Tuning the mean nearest-neighbour distance of MnFeNi5Pt (Pmm2) by biaxial strain in the (001) plane

At what biaxial strain in the (001) plane does MnFeNi5Pt (Pmm2) have a mean nearest-neighbour distance of 2.451 Å, within 0.002 Å? PET-OMat-S runs in UPET are used to find out. The available settings are -3, -2, -1 and 0 %, and nothing in between can be run.

The first run, at 0 %, gives 2.484 Å. The value so far is too high. Since stretching a crystal usually moves its atoms apart, the next setting is -1 %. It gives 2.479 Å.

Going the same way, the search continues at -2 %. Result: 2.470 Å. The last step went the right way but not far enough. Next comes -3 %, further on. It gives 2.452 Å. Close enough to 2.451 Å. The search stops after four runs.

All runs described above are listed below in the order they were made.

| strain (%) | mean nearest-neighbour distance (Å) |
|---|---|
| 0 | 2.484 |
| -1 | 2.479 |
| -2 | 2.470 |
| -3 | 2.452 |